## Finding the strain along [001] under uniaxial stress that gives TiN (rock salt) a chosen uniaxial stress

For TiN (rock salt), the aim is a uniaxial stress of 8.087 GPa, within 2.000 GPa. The strain along [001] under uniaxial stress is varied, and each setting is calculated with MEAM in LAMMPS 22 Jul 2025. No settings other than -3, -1.5, +1.5 and +3 % can be run.

The initial run is made at -1.5 % and gives -9.838 GPa. So far the value is too low. The relevant fact is that more stretching needs more tensile stress. Accordingly, +1.5 % is tried next. Its result is 8.525 GPa. With this value the target is reached within the tolerance. The search is complete.